Calculations in the unnamed code with PBEsol are used here. They should find the pressure at which TaN (P-62m) reaches a lattice parameter c of 2.887 Å, within 0.001 Å. The choice of settings is fixed. Calculations can be done at 0, 3, 6 and 9 GPa, and at no other values.

We start at 0 GPa. The result is 2.894 Å.

Our value is too high. Because pressure usually shortens the lattice parameters, the search moves toward 6 GPa. That run gives 2.880 Å.

Next comes a linear estimate. The last two runs point to about 3.0 GPa. At 3 GPa, the closest setting, the result is 2.887 Å.

This is within the tolerance. The search ends.

The table below lists every run described above, in the order in which it was made.

| pressure (GPa) | c (Å) |
|---|---|
| 0 | 2.894 |
| 6 | 2.880 |
| 3 | 2.887 |